Which of 10 crystals of space group P4/mmm has a Fermi velocity of 7.7 ×10⁵ m/s, within 0.2 ×10⁵ m/s? We calculate the Fermi velocity for one candidate at a time with PBE in GPAW. Before these calculations, each structure was relaxed with LDA. The table gives the known mean atomic mass of each candidate.

\begin{tabular}{lr}
\hline
candidate & mean atomic mass (u) \\
\hline
GaCuSe2 & 72.8 \\
ZrNbN2 & 53.0 \\
HfTi2Fe & 82.5 \\
HgCdTe2 & 142.1 \\
Ta2MnFe & 118.2 \\
MnGa & 62.3 \\
HfTa2Fe & 149.1 \\
ZrTa2Fe & 127.2 \\
HfTiN2 & 63.6 \\
Al2CuRu & 54.6 \\
\hline
\end{tabular}

Earlier results on crystals of space group P4/mmm show mean atomic mass and Fermi velocity moving in opposite directions in most cases. So a higher mean atomic mass points to a lower Fermi velocity.

The first calculation, for ZrNbN2, gives a Fermi velocity of 9.0 ×10⁵ m/s. The value is too high. Next comes GaCuSe2, whose mean atomic mass is higher, at 72.8 u. It gives 7.7 ×10⁵ m/s. That matches the target of 7.7 ×10⁵ m/s. The search ends here.